This search runs through 9 crystals of space group P-6m2 one at a time, calculating the mean nearest-neighbour distance with rev-vdW-DF2 in VASP, until one gives 2.52 Å within 0.02 Å.

The mean atomic mass of every candidate is already known and is listed below.

```
candidate  mean atomic mass (u)
WBiI                     173.24
V2WMoSe8                  84.45
CoBN2                     24.44
HfMoPb2S4                102.14
NbFeS4                    46.17
WAsI                     128.55
CrWSe4                    91.95
WSbI                     144.17
WMoTe2Se2                115.49
```

For crystals of space group P-6m2, earlier results link a higher mean atomic mass to a larger mean nearest-neighbour distance in most cases. Candidates are chosen with this in mind.

The search starts with WBiI, which gives 2.87 Å.

Since the value is above the target, the search moves to a lower mean atomic mass. WAsI, at 128.55 u, yields 2.69 Å.

A straight line through the two latest results gives a mean atomic mass of about 86.34 u. V2WMoSe8 comes nearest with 84.45 u, and its result is 2.52 Å.

The crystal meets the criterion, so no further candidate is needed. Total: three runs.